Looking among 10 crystals that contain indium for a mean nearest-neighbour distance of 2.288 Å within 0.030 Å. Mean nearest-neighbour distance is calculated for one candidate at a time, with PBE in VASP. Known mean atomic mass of the candidates:

```
candidate            mean atomic mass (u)
Ga2In3As3N2 (R3m)                   73.67
In8Te3Se2S3 (P4mm)                  97.22
Ga2In3Te3Se2 (C2/m)                102.46
CaIn2As2 (P6_3/mmc)                 83.91
Sr3Ca5In2Bi2 (Fmm2)                 92.57
In4AuSb5 (R3m)                     126.50
InAgIN (I2_12_12_1)                 90.90
YScInN3 (Cmmm)                      48.45
Ga3In2As5 (Imm2)                    81.34
In2CoNiCu2 (P-6m2)                  79.06
```

In earlier results for crystals that contain indium, the mean nearest-neighbour distance is mostly larger when the mean atomic mass is higher. This is used to pick candidates.

Start with Sr3Ca5In2Bi2. Its mean nearest-neighbour distance is 3.304 Å. To bring the result down, Ga2In3As3N2 was tried, having a lower mean atomic mass of 73.67 u. It gives 2.301 Å. This is the crystal sought, found after two runs.